The aim of this search is to find the biaxial strain in the (010) plane at which the volume per atom of Co4NiPtRu2 (P2/m) reaches 12.53 Å³, within 0.05 Å³. Each run is a PBE calculation in GPAW. The set of settings for which runs can be carried out is fixed to -3, -1.5, 0, +1.5 and +3 %.

Starting at −3 %, the calculation returns 11.97 Å³. The next setting follows from the fact that stretching a crystal usually gives it more volume. Since the value so far is too low, the run is made at −1.5 %, and the result is 12.19 Å³. A linear estimate from the last two results places the target near +0.8 %. The next run is therefore at +1.5 %, the closest setting available, and it gives 12.67 Å³. A straight line through the last two runs reaches the target at about +0.6 %. The nearest available setting is 0 %, which gives 12.42 Å³. The target of 12.53 Å³ lies between the results for 0 % and +1.5 %, which are neighbouring settings, but neither result is within the tolerance. The closest is 0 %, with 12.42 Å³. A straight line between the two results reaches the target at about +0.7 %.

All of the runs from the steps above are collected here in the order they were carried out.

| strain (%) | volume per atom (Å³) |
|---|---|
| −3 | 11.97 |
| −1.5 | 12.19 |
| 1.5 | 12.67 |
| 0 | 12.42 |